Using VASP with r2SCAN, we search for the share of S replaced by Se at which the formation energy of CoS2 (Pa-3) equals -0.3257 eV/atom, allowing 0.0100 eV/atom. Runs can be performed at 0, 37.5, 62.5, 87.5 and 100 %, but not at any intermediate setting.

We start at 62.5 %, which gives -0.2912 eV/atom.

The value is above the target. A second run at 37.5 % is needed to find the direction, and gives -0.3200 eV/atom.

This is within the tolerance, so the search ends here after two runs.